**The pressure at which CsPbI3 (cubic perovskite) reaches a desired shortest interatomic distance**

To find where the shortest interatomic distance of CsPbI3 (cubic perovskite) comes to 2.405 Å, within 0.030 Å, we vary the pressure and calculate each setting with PBE in the unnamed plane-wave code. We can compute the crystal only at -2, -1, 0, 3, 7, 15, 30, 50, 75 and 100 GPa.

Starting at 0 GPa, we get 3.195 Å. The current value is too high. It is known that pressure usually brings the atoms closer together, so the search shifts to 50 GPa and finds 2.543 Å. The last step went the right way but not far enough, so we move on to 75 GPa. It gives 2.453 Å. A linear estimate places the target around 88.3 GPa. We take the nearest setting, 100 GPa, and obtain 2.388 Å. This result lies close enough to the target of 2.405 Å, and the search ends after four runs.